**Setting the volume per atom of Sr2CoNiO6 (P4/mmm) by biaxial strain in the (100) plane**

At which biaxial strain in the (100) plane does the volume per atom of Sr2CoNiO6 (P4/mmm) reach 10.94 Å³, within 0.02 Å³? PBE calculations in SIESTA answer this. No setting other than -3.6, -2.4, -1.2 and 0 % can be run.

The search starts at -1.2 %, which gives 11.27 Å³. It is known that stretching a crystal usually gives it more volume. The value so far is too high, so the search continues with -3.6 %, which yields 10.95 Å³. This matches the target within the tolerance. The search ends here, after two runs.